Target: a volume per atom of 22.562 Å³ for Si3Sn (P-4m2), within 0.400 Å³. Parameter: share of Sn replaced by C. Method: LDA in the unnamed code. Runs are limited to 0, 25, 50, 75 and 100 %.

The first run, at 75 %, gives 16.285 Å³. This is below the target. Since one run does not show which direction to take, a second run is made at 25 %. It gives 20.454 Å³.

Continuing in the same direction, a run at 0 % gives 22.761 Å³. This is within the tolerance, and the search ends. By interpolation between the calculated points, exactly 22.562 Å³ corresponds to roughly 2.2 %.